Which biaxial strain in the (0001) plane brings the minimum optical phonon frequency of TaN (WC type) to a set value?

For TaN (WC type), find the biaxial strain in the (0001) plane that gives a minimum optical phonon frequency of 540.0 cm⁻¹, to within 3.0 cm⁻¹. You compute each setting with PBEsol in the unnamed code. For this task, you pick your runs from -2.4, -1.2, 0, +1.2 and +2.4 % and from nothing else.

A first calculation at 0 % gives 532.6 cm⁻¹. That is too low, and one run does not show which way to go, so the second run uses -2.4 %. It gives 558.1 cm⁻¹. A straight line through the last two runs reaches the target at about -0.7 %. The nearest available setting is -1.2 %, which gives 545.9 cm⁻¹. None of the available settings works. The results for -1.2 % and 0 % enclose the target of 540.0 cm⁻¹, and both lie outside the tolerance. Of the two, -1.2 % comes closest with 545.9 cm⁻¹. A linear estimate places the target at about -0.7 %.